This search covers 11 films that contain oxygen. The aim is an electron affinity of 3.88 eV, with a tolerance of 0.20 eV, and the electron affinity is computed with LAK in VASP for one candidate at a time. We did not relax the structures with the same method. They had been relaxed with r2SCAN before these calculations. We start from the band gap of each candidate, which earlier calculations provide:

<table>
<tr><th>candidate</th><th>crystal structure</th><th>film</th><th>band gap (eV)</th></tr>
<tr><td>TiGeO4(010)</td><td>Cmmm</td><td>9.8 Å</td><td>1.3</td></tr>
<tr><td>NbInO4(001)</td><td>P2/c</td><td>10.3 Å</td><td>3.2</td></tr>
<tr><td>BaO2(001)</td><td>I4/mmm</td><td>16.9 Å</td><td>2.9</td></tr>
<tr><td>MgBi2O6(100)</td><td>P4_2/mnm</td><td>9.7 Å</td><td>1.0</td></tr>
<tr><td>TiO2(110)</td><td>I4_1/amd</td><td>4.0 Å</td><td>2.4</td></tr>
<tr><td>BaGeO3(001)</td><td>P2_12_12_1</td><td>6.4 Å</td><td>4.2</td></tr>
<tr><td>KClO3(11-20)</td><td>R3m</td><td>11.4 Å</td><td>6.0</td></tr>
<tr><td>Mg5ZnO6(010)</td><td>Cmmm</td><td>19.0 Å</td><td>2.9</td></tr>
<tr><td>HfGeO4(010)</td><td>Cmmm</td><td>13.3 Å</td><td>2.2</td></tr>
<tr><td>ZrGeO4(001)</td><td>I4_1/a</td><td>10.5 Å</td><td>4.7</td></tr>
<tr><td>LiBO2(010)</td><td>P2_1/c</td><td>6.6 Å</td><td>5.9</td></tr>
</table>

Within films that contain oxygen, earlier results link a larger band gap to a smaller electron affinity in most cases. This relation shapes the choice of candidates.

For the first candidate, KClO3(11-20), the result is 0.90 eV.

The result is below the target, which points to a crystal with a smaller band gap. Next is BaGeO3(001) (4.2 eV), giving 1.31 eV.

Since the value is too low, we picked TiO2(110), which has a smaller band gap of 2.4 eV. The result is 4.01 eV.

The target is reached by TiO2(110), at 4.01 eV. In total the search took three runs.